## Picking one of the crystals of space group P4/mmm that contain oxygen by its maximum zone-centre phonon frequency without LO shift

We search 13 crystals of space group P4/mmm that contain oxygen for a maximum zone-centre phonon frequency without LO shift of 801.10 cm⁻¹, allowing 10.00 cm⁻¹ either way. One candidate at a time, the maximum zone-centre phonon frequency without LO shift is calculated with PBEsol in VASP.

Earlier calculations provide the bulk modulus of every candidate, as listed here.

```
candidate,bulk modulus (GPa)
Ba2TiSnO6,164
BaSrO2,84
HfTiCO,259
NaLaHf2O6,180
W3MoO12,241
BaHf2PbO6,177
NbGaPb2O6,179
Ba2NbFeO6,141
Mg5ZnO6,165
CdCoO2,167
SrCuO2,123
CaTaNO2,213
BaZr2PbO6,166
```

For crystals of space group P4/mmm that contain oxygen, earlier results point to a simple trend: the bulk modulus and the maximum zone-centre phonon frequency without LO shift tend to rise together, so a higher bulk modulus mostly means a higher maximum zone-centre phonon frequency without LO shift. That trend guides our choice.

1. The search opens with BaHf2PbO6, whose calculated maximum zone-centre phonon frequency without LO shift is 762.39 cm⁻¹.
2. The value lies below the target, so we turn to NaLaHf2O6, whose bulk modulus of 180 GPa is higher. It comes out at 798.07 cm⁻¹.

That makes this crystal the one we wanted, and the search is done.